Which of 15 crystals that contain fluorine has a band gap of 1.35 eV, within 0.30 eV? I calculate the band gap with PBEsol in the unnamed code, one candidate at a time.

For every candidate, the mean atomic mass is known in advance and given below.

```
candidate         structure  mean atomic mass (u)
SrClF                P4/nmm                  47.4
AgF2                 P2_1/c                  48.6
BeF2                 rutile                  15.7
Rb2LiTlF6             Fm-3m                  49.6
PbF2                anatase                  81.7
CsCdF3     cubic perovskite                  60.5
KVF3       cubic perovskite                  29.4
ZnBrF                   R3m                  54.8
RbHgF3                Pm-3m                  68.6
LaSF                 P4/nmm                  63.3
FeF2                 rutile                  31.3
EuMnSbF              P4/nmm                  86.9
BeF2                 P3_121                  15.7
WF2                  rutile                  73.9
KMgF3                  Cmmm                  24.1
```

The choice follows what earlier results show for crystals that contain fluorine, namely that the band gap tends to fall as the mean atomic mass rises.

The first candidate is EuMnSbF, with a band gap of 0.00 eV.

The result is below the target. Next is WF2, with a lower mean atomic mass of 73.9 u, which gives 0.00 eV.

Too low, so I move to a lower mean atomic mass and pick LaSF (63.3 u). The result is 1.28 eV.

The result lies within the tolerance, so this crystal is the one sought.